The question addressed by these PET-MAD-S 1.6 calculations in UPET is at which biaxial strain in the (0001) plane the mean nearest-neighbour distance of NaNbN2 (R-3m) equals 2.224 Å, within a tolerance of 0.002 Å. Runs can be performed at 0, +1, +2 and +3 %, and at no settings in between.

We start at 0 %, where the calculation yields 2.204 Å. At this point the result is too low. It is known that stretching a crystal usually moves its atoms apart. This points the search toward +2 %, where the value is 2.225 Å. That value is close enough to the target of 2.224 Å, and no further runs are needed.